### Screening of crystals that contain carbon for a prescribed density

The question is which of 12 crystals that contain carbon has a density equal to 3.0 g/cm³ to within 0.3 g/cm³. Candidates are calculated one after another with PET-OMat-S, using UPET. The mean atomic mass of each candidate is already known and is listed below.

```
candidate     structure  mean atomic mass (u)
Ge3C               P3m1                    57
Hf2ZnC         P6_3/mmc                   109
LuFe2B2C         I4/mmm                    53
Cs4AgRhC4         P-3m1                    79
ZrNb2CN2           P3m1                    53
TiNbCN           P4/mmm                    42
GePb3C2          C222_1                   120
K2La2SiC3O12         Pm                    31
TaAlSiC             R3m                    62
WMoC2             P-3m1                    76
Si4GeC             Imm2                    33
Si2Ge3Sn2C           Cm                    65
```

In earlier results for crystals that contain carbon, crystals with a higher mean atomic mass mostly also had a higher density, and this is used to direct the search. Starting with Ge3C, the calculation yields a density of 5.4 g/cm³. The value is too high. Si4GeC, with its lower mean atomic mass of 33 u, is calculated next and yields 3.2 g/cm³. This is the crystal that was looked for. No further candidates are examined.